Which of 13 crystals that contain mercury has a mean nearest-neighbour distance of 2.509 Å, to within 0.020 Å? We calculate the mean nearest-neighbour distance one candidate at a time with r2SCAN in VASP.

We already know the mean atomic mass of all candidates. It is listed here.

| candidate | structure | mean atomic mass (u) |
|---|---|---|
| HgSn2Te2Se | I4/mmm | 129 |
| MgHgGe2As4 | I-4 | 84 |
| Cd2Hg2TeSeS2 | Amm2 | 112 |
| Ag5Hg4 | I4/mmm | 149 |
| ZrHg3 | Cu3Au type | 173 |
| Ag2HgSnSe2S2 | Fmm2 | 95 |
| GaHg3 | P6_3/mmc | 168 |
| Cd2Hg2Te3Se | Cm | 136 |
| Hg7Te5Se2 | R3m | 157 |
| Hg5TeSe2S2 | I-4m2 | 135 |
| CdHg5Te6 | P31m | 157 |
| NaHgF2 | R-3m | 65 |
| Cs4ZnHgCl8 | Pm | 77 |

In earlier results for crystals that contain mercury, a higher mean atomic mass usually came with a larger mean nearest-neighbour distance. The search makes use of this. First we calculate HgSn2Te2Se and obtain 2.829 Å. The result is above the target. Next is MgHgGe2As4, with a lower mean atomic mass of 84 u, which gives 2.490 Å. With 2.490 Å, MgHgGe2As4 meets the target of 2.509 Å, after two runs.